The question is at which share of Cd replaced by In the lattice parameter c of MnCd2S3 (P3m1) reaches 10.2623 Å, within 0.0100 Å. I answer it with PBE calculations in the unnamed code. The settings open to me are 0, 5.56, 12.5 and 25 %. Nothing in between can be run.

A first calculation at 12.5 % yields 10.1130 Å.
The result lies below the target. To see which way the value moves, I made a second run at 0 %. It comes out at 10.0473 Å.
Wrong direction. The next run is at 25 %, on the other side, with 10.2672 Å.
That is within tolerance, so I stopped there.